This page records a search among 15 copper-doped crystals for a substitution energy of 0.33 eV (tolerance 0.07 eV). Each candidate was calculated individually with PET-OMat-S as implemented in UPET. Values of the distance to the site's neighbours from earlier calculations are available for all candidates and are shown in the table.

```json
[
  {"candidate": "CdSe", "crystal structure": "rock salt", "defect": "Cu-doped, cell of 32 atoms", "mean distance to neighbours (Å)": 2.7239},
  {"candidate": "Cr3Rh", "crystal structure": "Pm-3n", "defect": "Cu-doped, cell of 32 atoms", "mean distance to neighbours (Å)": 2.5452},
  {"candidate": "AlFe3", "crystal structure": "Fm-3m", "defect": "Cu-doped, cell of 32 atoms", "mean distance to neighbours (Å)": 2.4843},
  {"candidate": "SrZn2P2", "crystal structure": "P-3m1", "defect": "Cu-doped, cell of 30 atoms", "mean distance to neighbours (Å)": 2.4609},
  {"candidate": "ZnCdSiGeO6", "crystal structure": "R3", "defect": "Cu-doped, cell of 40 atoms", "mean distance to neighbours (Å)": 2.3445},
  {"candidate": "MnNiSb", "crystal structure": "half-Heusler", "defect": "Cu-doped, cell of 24 atoms", "mean distance to neighbours (Å)": 2.6167},
  {"candidate": "Ag", "crystal structure": "P6_3/mmc", "defect": "Cu-doped, cell of 36 atoms", "mean distance to neighbours (Å)": 2.8873},
  {"candidate": "HfCoNiSi2", "crystal structure": "I-4m2", "defect": "Cu-doped, cell of 25 atoms", "mean distance to neighbours (Å)": 2.3450},
  {"candidate": "MgAu", "crystal structure": "CsCl type", "defect": "Cu-doped, cell of 32 atoms", "mean distance to neighbours (Å)": 2.8436},
  {"candidate": "CoNi2Si6", "crystal structure": "P-3m1", "defect": "Cu-doped, cell of 36 atoms", "mean distance to neighbours (Å)": 2.3898},
  {"candidate": "MgZn3O4", "crystal structure": "P3m1", "defect": "Cu-doped, cell of 32 atoms", "mean distance to neighbours (Å)": 2.0195},
  {"candidate": "CoSi2", "crystal structure": "fluorite", "defect": "Cu-doped, cell of 24 atoms", "mean distance to neighbours (Å)": 2.3945},
  {"candidate": "CdAg2SiS4", "crystal structure": "Pmn2_1", "defect": "Cu-doped, cell of 32 atoms", "mean distance to neighbours (Å)": 2.3550},
  {"candidate": "MnGaNi", "crystal structure": "P6_3/mmc", "defect": "Cu-doped, cell of 36 atoms", "mean distance to neighbours (Å)": 2.6899},
  {"candidate": "ThGaIr", "crystal structure": "P-62m", "defect": "Cu-doped, cell of 27 atoms", "mean distance to neighbours (Å)": 2.9544}
]
```

For copper-doped crystals, earlier results indicate that the substitution energy is mostly lower where the distance to the site's neighbours is larger. The choice of candidates follows this tendency. The value obtained for Cu-doped SrZn2P2, the starting candidate, is 0.64 eV. As the result exceeds the target, the search moves to a larger distance to the site's neighbours. The next candidate, Cu-doped Cr3Rh (2.5452 Å), yields 0.85 eV. Against the rule of thumb, Cu-doped Cr3Rh takes the result further from the target. This indicates that the distance to the site's neighbours does not account for everything, and the search is continued. The next candidate is Cu-doped MnGaNi, selected for its larger distance to the site's neighbours of 2.6899 Å, since the previous value was too high. Its result is 0.33 eV. This is the crystal that was looked for, and the search concludes after three runs.